At which strain along [11-20] under uniaxial stress does K2PtC2 (P-3m1) have a mean nearest-neighbour distance of 2.0924 Å, to within 0.0006 Å? We address this with r2SCAN calculations in VASP. The set of possible settings was limited to 0, +1, +2 and +3 %.

At 0 %, the calculation yields 2.1046 Å.

Since the first setting lies at one end of the range, a result that is too high leaves only one side open. The search moves to +2 %. This run gives 2.0966 Å.

The last two runs suggest, on a straight line, a setting of about +3.0 %. The closest available choice is +3 %, which gives 2.0928 Å.

This value meets the target of 2.0924 Å within the tolerance. The search is complete.